The aim here is to find the share of Se replaced by Te at which the lattice parameter a of GeSnSe2 (Pmn2_1) reaches 4.13 Å, within 0.01 Å. Calculations with LDA in SIESTA provide the answer. Runs are available at 0, 25, 50, 75 and 100 % and at no other settings.

Starting at 0 %, the calculation returns 4.00 Å. Since the opening run was already at an extreme setting and fell short, the search could only move in one direction from there. It turned next to 50 %, which yields 4.13 Å. This result is close enough to the target of 4.13 Å, and the search stops.